The task for Cu3AsS4 (I-42m) is to find the share of Cu replaced by Ag that brings its band gap to 0.779 eV, within 0.030 eV, using r2SCAN calculations in VASP. We can run at 33.3, 66.7, 83.3 and 100 %, with nothing in between.

A first run is made at 83.3 % and gives 0.631 eV. The value lies below the target. Since one run cannot tell which direction helps, a second is made at 66.7 %, with 0.619 eV. Next comes 100 %, on the other side, because the previous step led away from the target. It yields 0.778 eV. That is within tolerance, so the search stops here.